Problem: among 10 crystals that contain cadmium, find one with an effective hole mass within 0.006 mₑ of 0.254 mₑ. Method: PBEsol+D3, in SIESTA, calculating one candidate after another. Earlier calculations give the band gap of each candidate, listed in the table below.

| candidate | band gap (eV) |
|---|---|
| Cd4Te3S (Pmm2) | 0.6 |
| CdS (zinc blende) | 1.3 |
| BaSrCd4P4 (C2/m) | 0.9 |
| Cd3SeS2 (I-4m2) | 1.0 |
| MgCd2Te3 (P3m1) | 1.3 |
| ZnCd3SeS3 (R3m) | 1.3 |
| MgCdGe2P4 (I-4) | 1.4 |
| Cd6SeS5 (P31m) | 1.2 |
| K3CdH5 (I4/mcm) | 3.4 |
| Zn3CdSe2S2 (Cmm2) | 1.5 |

Earlier calculations on crystals that contain cadmium show that the effective hole mass mostly increases with the band gap. This rule, which we apply only to crystals that contain cadmium, guides the choice.

The first candidate is ZnCd3SeS3, and its effective hole mass comes out as 0.302 mₑ. Since the value is too high, we look for a smaller band gap. Cd6SeS5, at 1.2 eV, gives 0.325 mₑ. Contrary to the rule of thumb, Cd6SeS5 takes us further from the target. Other factors besides the band gap must play a role, and we carry on. We are above the target, so we move to BaSrCd4P4, with a smaller band gap of 0.9 eV. Its result is 0.170 mₑ. Drawing a straight line through the last two points, we expect the target near a band gap of 1.1 eV. The closest remaining candidate is Cd3SeS2, at 1.0 eV, which yields 0.256 mₑ. The result fits the target of 0.254 mₑ, so this is the crystal we wanted. In all, the search took four runs.